Finding the biaxial strain in the (001) plane that gives Sc5AlInN7 (Cm) the wanted minimum direct gap

The question is simple to state: what biaxial strain in the (001) plane gives Sc5AlInN7 (Cm) a minimum direct gap of 0.96 eV, to within 0.01 eV? Calculations with revTPSS in VASP 6.6.1 provide the answer. The crystal structures used here had already been relaxed with r2SCAN. The settings at which I am able to carry out runs are -2.4, -1.6, -0.8 and 0 %.

The first run, at −1.6 %, gives 1.02 eV. That is too high, and a single run does not tell me which way to go, so I make a second run at −2.4 %. It gives 0.96 eV. That meets the tolerance, and the search is complete.